One candidate at a time, the minimum direct gap of 11 crystals that contain antimony is calculated with PBE in CP2K until one comes to 0.264 eV, within 0.060 eV. Structure relaxation was done separately, with r2SCAN, before these calculations. Known values of mean atomic mass for the candidates:

| candidate | mean atomic mass (u) |
|---|---|
| KBa4Sb3O (I4/mcm) | 108 |
| AgSbSeS (R3m) | 85 |
| LaAl2SbO6 (I-42m) | 41 |
| AlGa2Sb3 (P3m1) | 89 |
| Al3Ga3Sb2As4 (Cm) | 69 |
| ScNiSb (half-Heusler) | 75 |
| KSbS2 (C2/c) | 56 |
| Al3Ga3Sb4As2 (Cm) | 77 |
| YPtSb (half-Heusler) | 135 |
| NaSbO3 (R-3) | 39 |
| K3Sb (P6_3/mmc) | 60 |

In earlier results for crystals that contain antimony, the minimum direct gap is mostly smaller when the mean atomic mass is higher. This is used to choose the next candidate.

Starting with KSbS2 gives a minimum direct gap of 1.675 eV. The value is above the target, so KBa4Sb3O comes next. Its mean atomic mass, 108 u, is higher, and its result is 1.089 eV. To bring the value down, YPtSb is taken next, with a higher mean atomic mass of 135 u. It gives 0.281 eV. This is the crystal that was looked for, after three runs.